Locating the pressure at which ZrInCu2 (Heusler) attains a given minimum optical phonon frequency

At which pressure does the minimum optical phonon frequency of ZrInCu2 (Heusler) come to 150.9 cm⁻¹, to within 0.8 cm⁻¹? This question is addressed through PBEsol calculations carried out in VASP 6.6.1. Calculations can be carried out only at the following settings: 0, 2, 4, 6 and 8 GPa.

The initial run was made at 4 GPa and produced 145.1 cm⁻¹. As the value is too low and the direction of the dependence is not yet known, a second run followed at 2 GPa, with the result 141.4 cm⁻¹. A straight line through the last two runs reaches the target at about 7.1 GPa. The nearest available setting is 8 GPa, which gave 151.4 cm⁻¹. This lies within the tolerance of the target, and the search is concluded after three runs.